Selection of a crystal with a chosen Debye temperature from crystals of four elements

Among 11 crystals of four elements, one is sought whose Debye temperature equals 560 K to within 10 K. Candidates are calculated one by one with PBEsol in the unnamed code. Earlier calculations give the volume per atom for every candidate. The values are as follows.

\begin{tabular}{lr}
\hline
candidate & volume per atom (Å³) \\
\hline
ScAlIn2O6 (C2/m) & 10.997 \\
Al4CoNiRu2 (I4/mmm) & 12.410 \\
Zn2Sn2SbP3 (C2) & 24.201 \\
TaNb3CN3 (P3m1) & 13.042 \\
Ba2NbGaO6 (P4/mmm) & 13.083 \\
Zn2Si2SbAs3 (C2) & 22.640 \\
Cd2SiSnP4 (I-4) & 22.911 \\
Ti3WSi2Ge2 (Pmmm) & 14.831 \\
ThLaPt4Si4 (Cmmm) & 17.726 \\
Ba2CeRuO6 (Fm-3m) & 14.637 \\
TiNbAl12W2 (Pmmm) & 15.161 \\
\hline
\end{tabular}

For crystals of four elements, earlier results indicate that the Debye temperature is mostly lower where the volume per atom is larger. This serves as a guide.

The search starts with ScAlIn2O6, which gives 575 K.

The result exceeds the target. The next candidate should have a larger volume per atom, and Al4CoNiRu2, at 12.410 Å³, is chosen. It yields 562 K.

This crystal is the one sought, and the search ends.